**Finding the share of Pd replaced by Pt that sets the mean nearest-neighbour distance of Pd2Ge (P-62m)**

This search determines the share of Pd replaced by Pt that brings the mean nearest-neighbour distance of Pd2Ge (P-62m) to 2.4957 Å (tolerance 0.0020 Å). Each run is a PET-OMAD-S calculation in UPET 0.3.1. Runs are available only at 0, 16.7, 66.7, 83.3 and 100 %.

At 100 %, the starting point, the result is 2.4846 Å. The starting run, at the edge of the range, returned a value below the target. This leaves settings on a single side. The run with 83.3 % follows and yields 2.4927 Å. The last step went the right way but not far enough, so the next run is at 16.7 %. It gives 2.5157 Å. Between 16.7 % and 83.3 % lies the target, so 66.7 % is run and gives 2.5012 Å. The target of 2.4957 Å lies between the results for the neighbouring settings 66.7 % and 83.3 %, but neither is within the tolerance. The closest is 83.3 %, with 2.4927 Å. A straight line between the two results reaches the target at about 77 %.